Among 10 crystals of space group Cmmm, which one reaches a formation energy of −1.9880 eV/atom, to within 0.0700 eV/atom? Candidates are calculated one by one with PET-MAD-S 1.6 in UPET 0.3.1.

For all candidates the mean atomic mass is known in advance:

```
candidate  mean atomic mass (u)
Zr2HfNbN4                  63.7
TaNb3C4                    63.5
ZrTiSi2                    48.8
Sc3InN4                    38.2
Sc3GaN4                    32.6
TaMo3                     117.2
V5Sn                       62.2
Sc3AlN4                    27.2
CsScI4                    114.2
TaW3                      183.1
```

For crystals of space group Cmmm, earlier results suggest that a higher mean atomic mass mostly goes with a higher formation energy, and the choice of candidates follows this.

I start with Zr2HfNbN4, which gives −1.7503 eV/atom.

Since the value is too high, a lower mean atomic mass is needed. ZrTiSi2 has 48.8 u and gives −0.5072 eV/atom.

The result for ZrTiSi2 moved away from the target, against the rule of thumb, so mean atomic mass is not all that matters. The search continues. Since the value is too high, a lower mean atomic mass is needed. Sc3AlN4 has 27.2 u and gives −1.9658 eV/atom.

This is the crystal that was looked for, so the search ends here.